**Finding the biaxial strain in the (001) plane at which SiC (zinc blende) reaches a target density**

For SiC (zinc blende), the biaxial strain in the (001) plane giving a density of 3.252 g/cm³ within 0.007 g/cm³ is located with non-SCC DFTB calculations in DFTB+ 25.1. Computations were restricted to -3, -2, -1 and 0 %.

The first run, at 0 %, gives 3.160 g/cm³. As stretching a crystal usually lowers its density and the result so far is too low, the search moves to −2 %, giving 3.253 g/cm³. At −2 %, the result of 3.253 g/cm³ meets the target. The search took two runs. An interpolation between the runs puts exactly 3.252 g/cm³ at about −1.98 %.